We search 11 crystals of three elements for a static permittivity of 5.32, allowing a deviation of 0.30. The calculations, one candidate at a time, use PBE+D3(BJ) in Quantum ESPRESSO 7.5.

Earlier calculations already give the band gap for each candidate, as listed in the following table.

| candidate | band gap (eV) |
|---|---|
| ZnCdCl4 (P2/m) | 3.7 |
| AlPS4 (I222) | 2.3 |
| CdGeBr6 (R3) | 1.3 |
| InBrO (Pmmn) | 2.1 |
| ZnPb3O4 (P4mm) | 1.6 |
| LaTeCl (P6_3mc) | 2.2 |
| SiGeN2 (R3m) | 1.7 |
| Ca2BrCl3 (P3m1) | 4.9 |
| Mg2ZnCl6 (C2/m) | 4.6 |
| Al4SeS3 (P3m1) | 1.3 |
| MgCd2Cl6 (P-31m) | 3.8 |

For crystals of three elements, earlier results suggest that a larger band gap mostly goes with a lower static permittivity. This trend helps us decide which candidate to try next.

As a first candidate we take Mg2ZnCl6, which gives 6.59.

The result lies above the target. Following the rule of thumb, we pick a crystal whose band gap is larger, namely Ca2BrCl3 (4.9 eV), and obtain 5.49.

This is the crystal we wanted, found after two runs.